Which biaxial strain in the (010) plane gives Zn4Cd2SnPbTe8 (Pm) the wanted minimum direct gap

Goal: a minimum direct gap of 1.378 eV for Zn4Cd2SnPbTe8 (Pm), within 0.006 eV, by choice of biaxial strain in the (010) plane. The runs are done with PBE+D3(BJ) in GPAW. The crystal structures were relaxed with r2SCAN before these calculations. The choice of settings is limited to -2.4, -1.2, 0, +1.2 and +2.4 %.

At 0 %, the first calculation yields 1.348 eV. Too low, but a single point does not tell the direction. The second run, at −1.2 %, gives 1.319 eV.

A straight line through the last two points hits the target at about +1.2 %. At +1.2 %, the closest available, we obtain 1.376 eV. This falls within the tolerance. The search is complete after three runs.